The share of Pb replaced by Sn at which Pb4TeSe2S (Pmmm) reaches the wanted volume per atom

I looked for the share of Pb replaced by Sn at which Pb4TeSe2S (Pmmm) has a volume per atom of 28.8 Å³, within 0.1 Å³. The runs used PET-OMat-S in UPET. We can only run it at 0, 25, 50, 75 and 100 %.

At 0 %, the result was 30.6 Å³. My first run was at an end of the range. The value came out too high. That leaves settings on one side only, so I moved to 50 %. It gives 29.6 Å³. A straight line through the two latest results hits the target near 90 %. The nearest setting is 100 %, and there the result was 28.3 Å³. Drawing a straight line through the last two points gives about 81 %. The closest I could run was 75 %, which gave 28.8 Å³. This lies within the tolerance of the target. The search took four runs.